# Screening crystals that contain magnesium for a target minimum direct gap

The question was which of 9 crystals that contain magnesium had a minimum direct gap of 0.77 eV, within 0.10 eV. The minimum direct gap was calculated for one candidate at a time with PBE+rVV10L in VASP 6.6.1. Before these calculations, all structures had been relaxed with PBEsol.

Each candidate's mean atomic mass had been known before the search and is given here.

```
candidate  structure  mean atomic mass (u)
Mg4TeSe2S         Pm                  51.9
Mg2As2O7        C2/m                  28.2
MgTiO3           R-3                  24.0
MgGeO3           R-3                  29.0
MgInSe2I        P2/m                  84.8
MgTiBi2O6        R-3                  58.6
Mg2TeS          P3m1                  52.1
MgInS2I         P2/m                  66.0
MgZr2O5         Cmcm                  35.8
```

For crystals that contain magnesium, earlier results indicated that the minimum direct gap was mostly smaller where the mean atomic mass was higher. This rule guided the search. The search began with Mg4TeSe2S, which gave 1.97 eV. Too high. The search moved to a higher mean atomic mass and chose MgInS2I, at 66.0 u, which gave 1.38 eV. A linear estimate from the last two results placed the target near a mean atomic mass of 80.6 u. The closest candidate left was MgInSe2I, with 84.8 u, which gave 0.82 eV. This crystal matched the target of 0.77 eV, and the search was ended after three runs.